Calculations with PBE in Quantum ESPRESSO are used to find, among 13 crystals that contain copper, one whose density is 6.9 g/cm³ within 0.2 g/cm³. Candidates are taken one at a time. The search is guided by the mean atomic mass, known for all candidates and given below.

```
candidate    structure  mean atomic mass (u)
Zn2CuAu        Heusler                 97.82
ScCu2IN2         I-4m2                 54.49
Cu5Pd             C2/m                 70.69
AlCuAsBr    I2_12_12_1                 61.34
Li5CuSO2        P4/mmm                 18.03
Al2CuIr         P4/mmm                 77.43
MgCu3O4          P-43m                 34.87
Cs2CuF6          Fm-3m                 49.26
CuSeO4            Cmcm                 34.42
Co2Cu           I4/mcm                 60.47
InCuO             Cmme                 64.79
AlNiCu            I4mm                 49.74
Ba2Tl2CuO6      I4/mmm                 76.63
```

Earlier results for crystals that contain copper show that those with a higher mean atomic mass mostly have a higher density. This trend, which holds for crystals that contain copper, guides the choice of candidates.

Beginning with MgCu3O4, the result is 4.9 g/cm³. Too low, so the search moves to a higher mean atomic mass. AlNiCu, at 49.74 u, yields 6.8 g/cm³. This crystal matches the target within the tolerance and is the one sought.